## The biaxial strain in the (001) plane at which Cs2KInI6 (Fm-3m) reaches a set in-plane stress

The target is an in-plane stress of -0.871 GPa for Cs2KInI6 (Fm-3m), with a tolerance of 0.070 GPa. The setting varied is the biaxial strain in the (001) plane. Each run uses r2SCAN in VASP. Calculations are available only at -2.4, -1.2, +1.2 and +2.4 %.

The first run is at -1.2 %. It gives -0.398 GPa. A result that is too high calls for a change of setting. The change is chosen because more stretching needs more tensile stress. -2.4 % is taken next. It yields -0.865 GPa. The target of -0.871 GPa is reached within the tolerance. The search ends after two runs.